**Search among crystals that contain hafnium for a given formation energy**

Which of the 14 crystals that contain hafnium has a formation energy of −1.1058 eV/atom, within 0.1000 eV/atom, is found by calculating candidates in turn with AM05 in SIESTA 5.4.2. Previous calculations provide the volume per atom of all candidates. They are collected in the following table.

| candidate | structure | volume per atom (Å³) |
|---|---|---|
| HfO2 | P2_1/c | 11.4 |
| HfTa2NbV2C4 | Pm | 12.0 |
| HfTaSi | Pnma | 17.2 |
| ZrHfO4 | P-4m2 | 11.1 |
| Hf2Ti2CN | I-4m2 | 14.2 |
| HfMoSi | Pnma | 16.2 |
| Hf3GeO8 | R3m | 27.4 |
| Sr2Hf2Pb2Bi | Cc | 29.6 |
| HfTiV2Se8 | Cmm2 | 22.0 |
| HfSn3F10 | Pmmm | 13.3 |
| Hf2Ag | I4/mmm | 19.8 |
| HfSiO4 | Cmmm | 10.2 |
| Sr2HfRuO6 | I4/m | 12.8 |
| HfTiWMoO8 | Pm | 11.4 |

Earlier results for crystals that contain hafnium show that those with a larger volume per atom mostly have a higher formation energy. This guides the choice of the next candidate.

1. The first candidate is Hf2Ag. Its formation energy comes out at −0.1318 eV/atom.
2. The value is above the target. The next candidate, Hf2Ti2CN, has a smaller volume per atom of 14.2 Å³ and yields −1.0492 eV/atom.

The tolerance is met, and the search ends with this crystal.